Searching crystals that contain boron for a target effective hole mass

The aim is to find a crystal among 9 crystals that contain boron whose effective hole mass is 0.75 mₑ, accurate to 0.10 mₑ. Candidates are run one at a time with mBJ in VASP. The crystal structures were relaxed beforehand with PBEsol.

Earlier calculations provide the band gap for every candidate, shown here.

```
candidate  structure  band gap (eV)
AlBP2           P3m1          1.088
InBN2          P-4m2          1.656
Ga2BP3         I-4m2          1.425
AlGaBN3         P3m1          4.185
In2BAsP2        Imm2          0.986
KBe2BO3F2        R32         10.124
BPO4             I-4         10.197
BAs         wurtzite          1.709
Al2GaB3N6         Cm          4.429
```

In earlier work on crystals that contain boron, the effective hole mass has generally been larger where the band gap is larger, so we pick candidates with that in mind.

For BPO4, the first candidate, the calculated effective hole mass is 4.98 mₑ. This is above the target, so we move to a crystal with a smaller band gap, namely AlBP2 (1.088 eV), which gives 0.45 mₑ. The last two results, taken on a straight line, reach the target at a band gap of approximately 1.691 eV. The candidate closest to this value is BAs (1.709 eV), for which the result is 0.32 mₑ. With BAs, the result moves further from the target rather than closer, so the band gap alone cannot guide the search. We keep going. Since the value is too low, a crystal with a larger band gap comes next. That is AlGaBN3, at 4.185 eV, and it yields 0.66 mₑ. This crystal is the one sought, which ends the search after four runs.